## Finding the strain along [0001] under uniaxial stress that sets the minimum direct gap of ScAl2In3N6 (P3m1)

The question is at which strain along [0001] under uniaxial stress the minimum direct gap of ScAl2In3N6 (P3m1) reaches 0.67 eV, within 0.02 eV. Calculations with PBEsol in GPAW answer it. Runs are available only at 0, +1.5, +3 and +4.5 %.

At 0 %, the first run gives 0.77 eV.

The starting setting was the most extreme one available. Its value exceeded the target. Settings on the far side do not exist, so the search moved the other way. With +1.5 %, the value is 0.68 eV. This value lies close enough to the target of 0.67 eV. The search is complete.